We want to find, among 11 films that contain germanium, one with an electron affinity of 4.90 eV give or take 0.03 eV. Each candidate is calculated in turn using GPAW 26.7.0 with PBEsol.

Earlier calculations give the mean nearest-neighbour distance of all candidates, collected in the following table.

| candidate | crystal structure | film | mean nearest-neighbour distance (Å) |
|---|---|---|---|
| GeTe(10-10) | – | 7 Å, Te at the surface | 2.78 |
| SiGe5C6(10-10) | P31m | 9.5 Å | 1.72 |
| Ge15P2N18(0001) | – | 8 Å, P at the surface | 1.84 |
| Ge2SiN4(010) | P2_1/m | 6.1 Å | 1.74 |
| BeGeAsP(11-20) | R3m | 3.8 Å | 2.19 |
| MgGeAsP(11-20) | R3m | 8.0 Å | 2.39 |
| Cu2GeTe3(100) | Imm2 | 4.3 Å | 2.50 |
| Ge2SnSe3(010) | Cm | 6.0 Å | 2.53 |
| Ge3Te2S(010) | Cm | 4.0 Å | 2.59 |
| Ge2TeS(010) | Cm | 10.0 Å | 2.51 |
| HgGeSe2(100) | Pmn2_1 | 3.9 Å | 2.48 |

Among films that contain germanium, a larger mean nearest-neighbour distance has mostly gone with a smaller electron affinity in earlier results, and the search uses this to choose candidates.

For Ge2SnSe3(010), the first candidate, we get 4.06 eV. That is too low, so we move to a crystal with a smaller mean nearest-neighbour distance: Ge2SiN4(010), at 1.74 Å. It gives 4.88 eV. This is the crystal we were looking for, and the search ends here.